Control of lattice parameter c in Ru (hcp) by share of Ru replaced by Ir

For Ru (hcp), we seek the share of Ru replaced by Ir that yields a lattice parameter c of 4.2743 Å to within 0.0050 Å, by means of r2SCAN calculations in the unnamed code. No settings other than 0, 25, 50, 75 and 100 % were included in the calculations.

The search begins at 50 %, where the value is 4.3156 Å. This exceeds the target, and a single run does not indicate the direction of change, so a second run is performed at 75 %, giving 4.3676 Å. A linear estimate based on the last two runs places the target near 30 %. The closest setting available is 25 %, which yields 4.2890 Å. Although the last step approached the target, it fell short, so a run further on, at 0 %, is made. This yields 4.2633 Å. Although the results for the adjacent settings 0 % and 25 % enclose the target of 4.2743 Å, neither is sufficiently close. The search therefore ends without a match, the best result being 4.2633 Å for 0 %. Interpolating linearly gives an estimate of roughly 11 %.